## Selecting a crystal by its volume per atom from among crystals of space group C2/m

We search 12 crystals of space group C2/m for one whose volume per atom equals 24.890 Å³ within 0.900 Å³. Each candidate requires a calculation with PET-MAD-S 1.6, carried out in UPET.

The following table gives the known mean atomic mass of every candidate.

```
candidate,mean atomic mass (u)
NbCoO4,36.0
Ti2Ta3C5,69.9
Rb6IBr5,86.6
WSn2O5,62.7
Y2Cl3,56.8
AlRh,64.9
NbMo3N4,54.6
Ga6SbPSe4,73.9
W3Mo2Si10,68.3
Pb2TeSe,155.2
NaAg4Br5,85.4
Sc4AlInN6,33.8
```

Since earlier results for crystals of space group C2/m show that a higher mean atomic mass mostly comes with a larger volume per atom, the candidates are chosen with this in mind.

1. For Sc4AlInN6, taken first, the result is 11.056 Å³.
2. Too low. We move to a higher mean atomic mass and take Rb6IBr5, whose mean atomic mass is 86.6 u. The result is 36.925 Å³.
3. A linear estimate from the last two results suggests a mean atomic mass of about 62.0 u. The closest remaining candidate is WSn2O5, at 62.7 u, which yields 16.687 Å³.
4. The last two results indicate, by a linear estimate, a mean atomic mass of roughly 72.4 u. Among those left, Ga6SbPSe4 with 73.9 u is nearest, and its result is 20.237 Å³.
5. From the last two results, a linear estimate places the target near a mean atomic mass of 88.6 u. NaAg4Br5, with 85.4 u, is the nearest candidate left and gives 24.650 Å³.

This agrees with the target of 24.890 Å³ within the tolerance, which identifies the crystal sought after five runs.